KY2CuS4 (Cmcm): biaxial strain in the (001) plane required for a specified band gap

The task is to find the biaxial strain in the (001) plane at which the band gap of KY2CuS4 (Cmcm) reaches 0.923 eV, within 0.006 eV. Each run is a PBE calculation in SIESTA 5.4.2. These calculations start from structures relaxed with another method, PBEsol. The workflow accepts -1, -0.5, 0, +0.5 and +1 % as settings and no others.

The search starts at +1 %, where the result is 0.997 eV. With the first run at an end of the range and its value too high, only one direction is left to explore. The workflow continues with 0 %: 0.937 eV. The direction was right, the step too small. Continuing to -1 % gives 0.877 eV. Since the runs at -1 % and 0 % bracket the target, the next run is placed at -0.5 %. The result is 0.907 eV. Between -0.5 % and 0 % the result passes the target of 0.923 eV, but both values stay outside the tolerance and no further setting is available. The best result is 0.937 eV, at 0 %. A straight line through the two results reaches the target at about -0.23 %.